Our candidates are 11 crystals that contain strontium. The goal is an elastic constant C12 of 18 GPa, within 1 GPa. Each calculation uses PET-OMAD-S in UPET and covers one crystal.

Earlier calculations give the mean nearest-neighbour distance of each candidate. Here they are.

```
candidate   structure  mean nearest-neighbour distance (Å)
Sr3SbN          Pm-3m                                2.778
SrLaGe4        P6/mmm                                2.801
K2Ba3Sr2Ca        R3m                                4.117
Sr2CaBi2        P-3m1                                3.325
SrMg2AlIn        I4mm                                2.916
SrCu2Si2       I4/mmm                                2.559
SrZn3Cu2       P6/mmm                                2.638
SrLi2GeS4       I-42m                                2.381
SrSe        rock salt                                3.099
BaSrAlGa3        P3m1                                2.852
CsSr2AsI2       P-6m2                                3.336
```

Earlier results give us a rule of thumb for crystals that contain strontium. When the mean nearest-neighbour distance is larger, the elastic constant C12 is mostly lower. This guides which candidate we try.

Our first calculation is for SrMg2AlIn. It gives 38 GPa.

Too high. The next candidate should have a larger mean nearest-neighbour distance. We choose Sr2CaBi2, whose mean nearest-neighbour distance is 3.325 Å, and get 26 GPa.

We are above the target. So we look for a larger mean nearest-neighbour distance. CsSr2AsI2, at 3.336 Å, gives 17 GPa.

The search is over after three runs: this crystal is the one we were looking for.